### Strain along [010] under uniaxial stress as a control on the band gap of MgSiO3 (Cmcm)

We want the band gap of MgSiO3 (Cmcm) at 6.20 eV, within 0.01 eV. Calculations with r2SCAN+D4 in the unnamed plane-wave code tell us which strain along [010] under uniaxial stress achieves this. We treat the settings as a discrete list: -1, 0, +1 and +2 %. A run at any value outside this list is not possible.

Our first setting is 0 %. It gives 6.12 eV. The result is below the target. To find the direction, we run at +1 % as well, and obtain 6.02 eV. The last two runs, joined by a straight line, put the target at about -0.8 %. We take -1 % as the nearest setting and find 6.20 eV. This result meets the target within the tolerance, and the search ends.